# Tuning the electron affinity of AlP (zinc blende) by thickness of a film with (110) faces

Target: an electron affinity of 4.621 eV for AlP (zinc blende), within 0.020 eV. Calculations with PBE in Quantum ESPRESSO 7.5 search over thickness of a film with (110) faces. Only the settings 5.8, 9.7, 13.6 and 17.5 Å are available for runs.

The first run, at 5.8 Å, gives 5.155 eV.

The first run used the extreme setting and gave a value that is too high, so only settings on one side remain. The next is 13.6 Å, which gives 4.628 eV. That is close enough to 4.621 eV, within tolerance, so no further run is made.